The question is at which thickness of a film with (100) faces the band gap of K2S3 (Cmc2_1) reaches 1.896 eV, within 0.030 eV. This is answered by calculations with PBEsol in GPAW. Apart from 3.6, 7.1, 10.7 and 14.3 Å, no settings are accessible to the runs.

The first run, at 14.3 Å, gives 1.308 eV. A result that is too low at the edge of the range leaves only one direction open. Accordingly, 10.7 Å was chosen next, giving 1.387 eV. The change was in the right direction but too small, so the next run was made further on, at 7.1 Å. This gives 1.656 eV. The direction was correct but the step was too short. At 3.6 Å, further along, 1.895 eV is obtained. The result is close enough to the target of 1.896 eV, and four runs were needed in total.